Target: a formation energy of -2.5585 eV/atom, within 0.1000 eV/atom. Candidates: 14 crystals that contain titanium. Method: LDA in GPAW, one calculation per candidate. Here is the volume per atom for each candidate, taken from earlier calculations.

```
candidate           volume per atom (Å³)
Ti2AlRu (P4/mmm)                   14.50
TiGe3O8 (Imm2)                     10.83
Hf3Ti2SiC6 (P31m)                  12.76
LaTiAlSnO6 (F-43m)                 11.02
TiAl2 (I4/mmm)                     15.45
TiTaSi2 (Cmmm)                     14.57
TiNbO4 (Cmmm)                      10.71
TiNbSi4 (F222)                     13.86
TiTa (P3m1)                        16.87
TiO (NiAs type)                     9.16
TiGaCu2 (Heusler)                  12.72
TiAlBi2O6 (I4/m)                   11.08
Ti2TaAl10W3 (P4mm)                 14.88
TiSi (Cmmm)                        13.79
```

Among crystals that contain titanium, a larger volume per atom has mostly gone with a higher formation energy in earlier results. That is used here to pick candidates.

For the first candidate, TiAlBi2O6, the calculated formation energy is -2.3701 eV/atom.

That is too high, so a crystal with a smaller volume per atom is next: TiNbO4, whose volume per atom is 10.71 Å³. It gives -3.1836 eV/atom.

That is too low, so a crystal with a larger volume per atom is next: LaTiAlSnO6, whose volume per atom is 11.02 Å³. It gives -3.1033 eV/atom.

The results so far, together with the search rule, narrow the wanted volume per atom to between 11.02 Å³ and 11.08 Å³. Unfortunately, no candidate left to try falls there, so the search ends here. The closest value we saw was -2.3701 eV/atom, for TiAlBi2O6.